To find the pressure for which the minimum direct gap of SiC (wurtzite) is 4.003 eV (within 0.007 eV), I ran a series of PBE calculations in PySCF 2.15.1. Before these calculations, I relaxed all structures with PBEsol. Only 0, 5, 10 and 20 GPa can be used as settings.

The first run, at 10 GPa, gives 4.085 eV. The first result exceeds the target. To find out which way to go, I made a second run at 20 GPa and obtained 4.153 eV. Drawing a straight line through the two most recent results puts the target at roughly -2.1 GPa. The nearest setting I can use is 0 GPa. It gives 4.007 eV. That is close enough to the target of 4.003 eV, and no further runs were needed.

Below, each run mentioned in the text appears in the order in which I performed it.

| pressure (GPa) | minimum direct gap (eV) |
|---|---|
| 10 | 4.085 |
| 20 | 4.153 |
| 0 | 4.007 |